Goal: an entropy at 298 K of 30 J/(K·mol of atoms), within 1 J/(K·mol of atoms), among 9 crystals of space group P3m1. Candidates are calculated singly with PET-OMAD-S in UPET 0.3.1.

The volume per atom of every candidate is already known from earlier calculations. The table lists these values.

```
candidate  volume per atom (Å³)
In2SbP                   29.749
Al2GaP3                  20.348
Ga2SbP                   24.054
AlB2SbP2                 16.506
GaInP2                   22.750
Al2SbP                   24.454
ZnCdTe2                  31.072
GaBP2                    15.511
Cd2SeS                   26.403
```

Guide for the search: in earlier results for crystals of space group P3m1, a larger volume per atom mostly came with a higher entropy at 298 K.

The calculation for Ga2SbP, the first candidate, gives 33 J/(K·mol of atoms).

The result is too high. With a smaller volume per atom of 22.750 Å³, GaInP2 is next and gives 30 J/(K·mol of atoms).

Its value matches the target of 30 J/(K·mol of atoms) within the tolerance, so this is the crystal we were looking for.